# Search over share of Zr replaced by Hf for a chosen mean nearest-neighbour distance of Zr2NiPtGe2 (P-4m2)

Target: a mean nearest-neighbour distance of 2.6025 Å for Zr2NiPtGe2 (P-4m2), within 0.0010 Å. Calculations with PET-OMat-S in UPET search over share of Zr replaced by Hf. Runs can be made at 0, 33.3, 66.7, 83.3 and 100 % and at no other settings.

Starting at 0 % gives 2.6063 Å. The first run used the extreme setting and gave a value that is too high, so only settings on one side remain. The next is 33.3 %, which gives 2.6000 Å. No available setting hits 2.6025 Å. The results for the neighbours 0 % and 33.3 % bracket it without either falling within tolerance. The best is 33.3 % at 2.6000 Å. Linear interpolation estimates about 20 %.